### Tuning the c-axis phonon-limited hole mobility at 300 K of AlN (wurtzite) by pressure

At which pressure does AlN (wurtzite) have a c-axis phonon-limited hole mobility at 300 K of 136.08 cm²/(V s), within 1.00 cm²/(V s)? This is determined with PBEsol calculations in Quantum ESPRESSO. The mobility also draws on other calculations: HSE06 bands from VASP, and GGA electron–phonon couplings from Quantum ESPRESSO. The answer must come from runs at 0, 2, 4 and 8 GPa, since these are the only settings that can be computed.

At 0 GPa, the result is 155.20 cm²/(V s). The first run already used a setting at the end of the range, and its value came out too high. That leaves only the settings on one side of it, so the next run uses 4 GPa. It gives 143.24 cm²/(V s). From a straight line through the last two points, the target lies near 6.4 GPa. At 8 GPa, the nearest setting, the result is 135.61 cm²/(V s). That meets the target within the tolerance. The search stops here after three runs.